Finding the strain along [110] under uniaxial stress that gives FeCu2WSb2 (P4mm) a wanted mean nearest-neighbour distance

Question: at what strain along [110] under uniaxial stress is the mean nearest-neighbour distance of FeCu2WSb2 (P4mm) equal to 2.6072 Å, within 0.0004 Å? Method: PET-OMat-S calculations with UPET. Only the settings 0, +1.5, +3 and +4.5 % are available for runs.

Start with 0 %: the result is 2.6092 Å. The first result, taken at an end of the range, was too high. That leaves settings on one side only, so we go on with +3 %, which yields 2.6039 Å. From the last two runs, a linear estimate puts the target at about +1.1 %. At +1.5 %, the nearest available setting, the result is 2.6073 Å. That is close enough to the target of 2.6072 Å, and we are done after three runs.